The goal is a lattice parameter a of 3.1406 Å for W (bcc), within 0.0010 Å, by adjusting the pressure. The runs below were done with EAM in LAMMPS 22 Jul 2025. Of all the settings one might want, only 0, 2, 4 and 6 GPa can actually be computed.

The first run, at 2 GPa, gives 3.1333 Å. The value so far is too low. Since pressure usually shortens the lattice parameters, the next setting to try is 0 GPa, which gives 3.1400 Å. That falls within the tolerance around the target, which ends the search.